The task is to find, among 11 crystals that contain boron, a crystal whose mean nearest-neighbour distance is 1.895 Å to within 0.020 Å. Each candidate is calculated separately using VASP with PBE.

The following table lists the known mean atomic mass for each candidate.

| candidate | mean atomic mass (u) |
|---|---|
| B5Sb3As8 (Pm) | 64 |
| GaBC (P-6m2) | 31 |
| TaB2 (P6/mmm) | 68 |
| Al5Ga3B2As10 (R3m) | 56 |
| InB3P4 (P-43m) | 34 |
| GaBP2 (I2_12_12_1) | 36 |
| Gd3AlB (Pm-3m) | 102 |
| TaNbB2 (R-3m) | 74 |
| AgRh3B4 (Pmm2) | 57 |
| BaMgB8 (Pmn2_1) | 25 |
| Hg2B (rutile) | 137 |

To choose the next candidate, I relied on earlier results for crystals that contain boron: in these, a higher mean atomic mass mostly comes with a larger mean nearest-neighbour distance. First I calculated InB3P4, and the mean nearest-neighbour distance is 2.107 Å. Above target, so the next candidate is BaMgB8, with a lower mean atomic mass of 25 u. It gives 1.906 Å. This crystal is the one that matches the target of 1.895 Å, so the search is complete.